Density as a selection criterion for crystals that contain phosphorus

The task is to find, among 12 crystals that contain phosphorus, one with a density of 2.3 g/cm³ ± 0.1 g/cm³. The candidates are calculated one after another with rev-vdW-DF2 in CP2K.

The search is guided by the mean atomic mass, which is known for all candidates:

| candidate | structure | mean atomic mass (u) |
|---|---|---|
| BPO4 | I-4 | 18 |
| Hf2P3I3 | Pm | 104 |
| In3As2P | C222_1 | 88 |
| Ta2PIN2 | Pc | 91 |
| In3AsP2 | I-4m2 | 80 |
| Al3InP3N | Pmm2 | 38 |
| LaTaP2Cl2 | R-3m | 75 |
| Rb4HgP2 | R-3m | 86 |
| AlBPN | P-6m2 | 21 |
| LiZnPTe2Se2 | C2 | 74 |
| AlInP2 | P-4m2 | 51 |
| Al2B2PN3 | Pmm2 | 19 |

The choice is guided by a trend seen in earlier results for crystals that contain phosphorus: where the mean atomic mass is higher, the density is mostly higher. For Rb4HgP2, chosen first, the result is 3.6 g/cm³. This is too high, so a crystal with a lower mean atomic mass is taken next: AlInP2, with 51 u. It gives 3.6 g/cm³. The value is too high. Moving to a lower mean atomic mass, we calculate AlBPN, whose mean atomic mass is 21 u, and obtain 2.3 g/cm³. This crystal is the one sought, and the search ends.